Among 11 crystals of space group P4mm that contain oxygen, one with a band gap of 2.696 eV (tolerance 0.100 eV) is wanted. Candidates are calculated singly with PBEsol in GPAW 26.7.0.

The formation energy of each candidate is known from earlier calculations:

```
candidate   formation energy (eV/atom)
HfPbO3                         -2.5526
ReW2MoO12                      -2.0043
Ti2SnPb3O9                     -2.0519
InCuO2                         -0.7361
CoSbO3                         -0.9892
Li2TaNbO6                      -2.6106
CaZr2PbO6                      -2.9038
BiFeO3                         -1.1831
SrZrO3                         -3.3457
Sr2ZrSnO6                      -2.8266
KNbO3                          -2.6200
```

Earlier results for crystals of space group P4mm that contain oxygen show that those with a higher formation energy mostly have a smaller band gap. This guides the choice of the next candidate. For ReW2MoO12, the first candidate, the calculated band gap is 0.000 eV. The result is below the target. We move to a lower formation energy and try SrZrO3 (-3.3457 eV/atom), which gives 3.354 eV. Joining the last two results by a straight line gives a formation energy of about -3.0825 eV/atom. CaZr2PbO6, with -2.9038 eV/atom, is nearest among those left and yields 2.821 eV. From a linear estimate, the target lies at a formation energy of about -2.8002 eV/atom. Among the candidates left, Sr2ZrSnO6 is closest with -2.8266 eV/atom, giving 2.697 eV. The search therefore ends here, with this crystal as the one sought.